For GaAlP2 (R3m), the strain along [1-100] under uniaxial stress that gives a mean nearest-neighbour distance of 2.4085 Å, within 0.0002 Å, is sought with GFN1-xTB calculations in tblite. Runs can be made at -3, -1.5, 0, +1.5 and +3 % and at no other settings.

The first run, at −1.5 %, gives 2.3979 Å. Because stretching a crystal usually moves its atoms apart, a value that is too low points to +1.5 %. That setting gives 2.4085 Å. That meets the target of 2.4085 Å within tolerance. The search stops here, after two runs.